### Target minimum optical phonon frequency: a search among crystals of two elements

Which of these 12 crystals of two elements has a minimum optical phonon frequency of 200 cm⁻¹, to within 20 cm⁻¹? We find out by calculating candidates one after another with LDA in VASP 6.6.1.

For each candidate, the volume per atom from earlier calculations is listed below.

```
candidate   structure  volume per atom (Å³)
Zr2Cu          I4/mmm                18.220
ZnHg           P4/mmm                18.001
SiC              Pnnm                10.678
Ce3Ga      Cu3Au type                22.384
NbN            I4_1md                10.504
HfB2           P6/mmm                 9.557
ZnAl2       CdI2 type                15.227
Pt3Pb      Cu3Au type                16.581
YSn3       Cu3Au type                24.378
NbN           WC type                10.494
BAs          P6_3/mmc                17.741
NbMo             Cmmm                16.125
```

Earlier results for crystals of two elements show that a larger volume per atom mostly goes with a lower minimum optical phonon frequency. We use that to guide the choice.

For the first candidate, YSn3, the minimum optical phonon frequency is 77 cm⁻¹. The result is below target, so a smaller volume per atom is called for. Ce3Ga has 22.384 Å³ and comes out at 38 cm⁻¹. The result for Ce3Ga goes the opposite way from what the rule of thumb suggests. Clearly more than volume per atom is at play here. We keep going. We fell short, so the next pick has a smaller volume per atom. That is BAs, with 17.741 Å³, giving 30 cm⁻¹. That went the wrong way. BAs does not follow the rule of thumb, which tells us volume per atom is not all that counts. On with the search. Since the value is too low, we try SiC, which has a smaller volume per atom of 10.678 Å³. Result: 193 cm⁻¹. This is the crystal we were looking for, so the search stops after four runs.